# Finding the share of In replaced by Cd that gives ScAlIn2N4 (P-42m) the maximum gap near the Fermi level we want

At what share of In replaced by Cd does the maximum gap near the Fermi level of ScAlIn2N4 (P-42m) reach 2.399 eV, to within 0.060 eV? In this example we answer that question with HSE06 calculations in the unnamed code. A separate method, PBE, was used to relax the crystal structures before these calculations were run. Only the following settings are available for the runs: 0, 6.25, 12.5 and 25 %.

We begin at 6.25 %, which gives 1.563 eV.
Since the result is too low and one point tells us nothing about the direction, we add a run at 0 %. This gives 2.428 eV.
That is close enough to the target of 2.399 eV, and we can stop.